## Finding a target band gap among crystals of space group P4mm that contain oxygen

We look for a crystal with a band gap of 1.8 eV, allowing 0.1 eV, among 11 crystals of space group P4mm that contain oxygen. One candidate at a time is calculated with LDA in VASP.

The table below lists the formation energy of each candidate, taken from earlier calculations.

| candidate | formation energy (eV/atom) |
|---|---|
| BaSrHfSnO6 | -3.220 |
| YBiCl2O2 | -2.525 |
| BaSrTiSnO6 | -3.079 |
| CrWO6 | -2.101 |
| Sr2TiSnO6 | -3.094 |
| ZrTiGe2O6 | -2.552 |
| K2TaNbO6 | -2.944 |
| MgGeO3 | -2.251 |
| Ba2ZrTiO6 | -3.595 |
| CsBiO2 | -1.419 |
| Cr2Au6BrClO8 | -0.688 |

To choose among the candidates, we use what earlier results for crystals of space group P4mm that contain oxygen show: a higher formation energy mostly comes with a smaller band gap. We begin with MgGeO3. Its band gap comes out as 1.5 eV. That is too low, so the next candidate has a lower formation energy: ZrTiGe2O6, with -2.552 eV/atom. It gives 1.4 eV. The rule of thumb fails for ZrTiGe2O6, whose result lies further from the target. Something besides the formation energy plays a part, and the search continues. Since the result lies below the target, we turn to a crystal with a lower formation energy. This is K2TaNbO6, at -2.944 eV/atom, and it gives 1.5 eV. The result falls short, and the next choice is BaSrHfSnO6, whose formation energy of -3.220 eV/atom is lower. It yields 2.8 eV. Joining the last two results by a straight line, the target falls at a formation energy of roughly -3.008 eV/atom. Among those left, BaSrTiSnO6 with -3.079 eV/atom is nearest, and its result is 1.8 eV. This crystal is the one that was looked for, so the search ends here.